I ask at which biaxial strain in the (001) plane the mean nearest-neighbour distance of K2Te (antifluorite) reaches 3.469 Å, within 0.003 Å, and answer it with PBEsol calculations in GPAW. I can only run calculations at the following settings: -2, -1, 0, +1 and +2 %.

At 0 % the result is 3.494 Å. With the value too high at this point, I use the fact that stretching a crystal usually moves its atoms apart. Accordingly I run -2 % next, which gives 3.467 Å. This is within the tolerance, so I stop here.